## HfO2 (I4_1/amd): steering its electron affinity with the thickness of a film with (001) faces

Calculations with PBEsol in Quantum ESPRESSO 7.5 are used to find the thickness of a film with (001) faces at which the electron affinity of HfO2 (I4_1/amd) comes to 2.305 eV, within 0.010 eV. The available runs cover 5.2, 7.8, 10.5 and 13.1 Å and nothing in between.

We start at 10.5 Å and obtain 2.258 eV.

The value is below the target. One point gives no direction, so we try 5.2 Å next and get 2.081 eV.

The last change was in the wrong direction. A run at 13.1 Å, on the other side, yields 2.310 eV.

With the target reached within the tolerance, no further runs are needed. In total the search took three runs.

For reference, the runs appear below in the sequence in which they were made.

| thickness (Å) | electron affinity (eV) |
|---|---|
| 10.5 | 2.258 |
| 5.2 | 2.081 |
| 13.1 | 2.310 |